We want the biaxial strain in the (001) plane at which HfPd2 (I4/mmm) has a density of 13.129 g/cm³. A deviation of up to 0.020 g/cm³ is acceptable. The calculations use PET-OMAD-S in UPET. The allowed settings are 0, +0.8, +1.6 and +2.4 %, and no others.

We begin at +2.4 %. The result is 12.812 g/cm³. Physics helps here: stretching a crystal usually lowers its density. The current value is too low. So we move to +0.8 %. Its result is 13.031 g/cm³.

A straight line through the last two runs reaches the target at about +0.08 %. The nearest available setting is 0 %. It gives 13.138 g/cm³. The value matches the target within the tolerance. The search is complete after three runs.